The thickness of a film with (111) faces required for a chosen electron affinity in SrH2 (fluorite)

In this exercise, the thickness of a film with (111) faces is varied until the electron affinity of SrH2 (fluorite) equals 2.49 eV within 0.03 eV. The values are calculated with PBE using Quantum ESPRESSO 7.5. Runs may be carried out at 6.8, 10.2, 13.5 and 16.9 Å, and at no other settings.

Starting at 6.8 Å, we obtain 2.17 eV. The first run was placed at one end of the range of settings, and its result came out too low. Only settings on one side are left to try, so the search moves to 13.5 Å, which gives 2.63 eV. Between 6.8 Å and 13.5 Å the target must be crossed. Accordingly we calculate at 10.2 Å and find 2.49 eV. The target of 2.49 eV is reached at 10.2 Å, where the value is 2.49 eV. The search took three runs in total.